### Search for the pressure at which AlBN2 (P-6m2) reaches a given change in volume per atom

The search looks for the pressure that brings the change in volume per atom of AlBN2 (P-6m2) to -2.2 % within 0.2 %, using PBE+D3 calculations in GPAW 26.7.0. Only the settings 0.5, 1, 1.5 and 2 GPa are available for runs.

Starting at 1.5 GPa, the result is -5.6 %. The result lies below the target, and a single run gives no direction. The run at 0.5 GPa gives -2.3 %. That is close enough to -2.2 %, and no further runs are made.